This search runs through 10 films with (100) faces, one calculation at a time, until one has a surface energy of 0.28 J/m², within 0.06 J/m². All calculations use HSE06 in the unnamed plane-wave code. Previous calculations have established the mean nearest-neighbour distance of every candidate. These values are collected in the following table.

| candidate | crystal structure | film | mean nearest-neighbour distance (Å) |
|---|---|---|---|
| Mg2ZnSe2S(100) | Cmc2_1 | 18.5 Å | 2.43 |
| Sr3SiO(100) | Pnma | 3.5 Å | 2.57 |
| ZnAlNO(100) | Pca2_1 | 11.0 Å | 1.83 |
| Mg2AlAgS4(100) | I-42m | 14.2 Å | 2.31 |
| SrS3(100) | Aea2 | 6.7 Å | 2.29 |
| MgAg2GeTe4(100) | I-42m | 6.3 Å | 2.64 |
| AlCu2BS4(100) | I-4 | 10.1 Å | 2.03 |
| MgSn2Pb2Se5(100) | Imm2 | 8.3 Å | 2.71 |
| SrB2C2(100) | I4/mcm | 10.8 Å | 1.74 |
| Ag3PSe4(100) | Pmn2_1 | 15.7 Å | 2.37 |

For films with (100) faces, earlier results suggest a useful rule: where the mean nearest-neighbour distance is larger, the surface energy is mostly lower. This helps decide which candidate to try.

We start with ZnAlNO(100). Its surface energy is 1.63 J/m².

Too high, so we move to a larger mean nearest-neighbour distance. The choice is Sr3SiO(100), whose mean nearest-neighbour distance is 2.57 Å, and its result is 0.68 J/m².

The result is above the target. Turning to a crystal with a larger mean nearest-neighbour distance, we pick MgSn2Pb2Se5(100) (2.71 Å) and get 0.23 J/m².

This is close enough to the target of 0.28 J/m², so this crystal is the one the search was looking for, found after three runs.